## Search over strain along [010] under uniaxial stress for the band gap of AlInS3 (Cm)

Calculations with PBE+D3(BJ) in ABINIT 10.8.3 were used to find the strain along [010] under uniaxial stress at which the band gap of AlInS3 (Cm) came to 0.89 eV, to within 0.02 eV. Runs were available for -3, -2, -1 and 0 %, and only for these.

At -2 %, the starting point, the result was 0.95 eV. The first value exceeded the target, and a second run at 0 % was needed to find the direction. It gave 1.09 eV.

A linear estimate from the last two runs put the target at about -2.9 %. The run was made at -3 %, the closest setting available, and gave 0.85 eV. Neither -3 % nor -2 % gave a result within the tolerance, although the target of 0.89 eV lay between their results and no available setting lay between them. The closest result was 0.85 eV, for -3 %. A straight line between the two results reached the target at about -2.6 %.

The table below lists each run described above, in chronological order.

| strain (%) | band gap (eV) |
|---|---|
| -2 | 0.95 |
| 0 | 1.09 |
| -3 | 0.85 |